**Tuning the strain normal to the plane of Ti2BrN (P-6m2) by biaxial strain in the (0001) plane**

This section determines the biaxial strain in the (0001) plane at which the strain normal to the plane of Ti2BrN (P-6m2) reaches -0.7 %, within 0.1 %, using PBEsol calculations in the unnamed plane-wave code. Runs can be carried out at -2, -1, +1 and +2 %, and at no other setting.

The first run, at -2 %, gives 0.9 %. Physical reasoning fixes the next step. The present value is too high, and a crystal that is stretched in a plane usually gets thinner across it, so the search continues with +1 %, giving -0.4 %. A straight line through the last two runs reaches the target at about +1.7 %. The nearest available setting is +2 %, which gives -0.7 %. The target of -0.7 % is thereby met within the tolerance, and the search ends after three runs.